Here is our question. At which biaxial strain in the (010) plane does the band gap of Zr2HfTiO8 (C222) reach 5.928 eV, within 0.050 eV? We answer it with DSH calculations in VASP. All structures had been relaxed in advance. That relaxation used PBEsol, a different method. Only the following settings can be chosen for a run: -3, -1.5, 0, +1.5 and +3 %.

Let us start with 0 %. The result is 5.846 eV. We are too low. A single run cannot show the right direction. The second run, at -1.5 %, gives 6.081 eV. Between -1.5 % and 0 % there are no more settings to try. The target of 5.928 eV sits between their two results. Both results fall outside the tolerance. We report 0 % as the closest, with 5.846 eV. A straight line through both results meets the target near -0.5 %.